### Finding the share of O replaced by N that gives WO2 (rutile) a chosen lattice parameter a

My aim was to find the share of O replaced by N for which the lattice parameter a of WO2 (rutile) comes to 4.911 Å with an accuracy of 0.003 Å. I did this with r2SCAN in VASP. I could only run the calculations at 0, 6.25, 12.5 and 25 %.

For a starting point I chose 6.25 %. This gave 4.949 Å.

Since the result was too high and a single run did not show the direction, I ran a second calculation at 0 %, which gave 4.979 Å.

A straight line through the last two runs reaches the target at about 14.2 %. The nearest setting I could use was 12.5 %, and it gave 4.931 Å.

I had moved in the right direction but was still short of the target, so my next run was at 25 %, further along. The result was 4.913 Å.

Because this result is within the tolerance of the target, I did not need any further runs.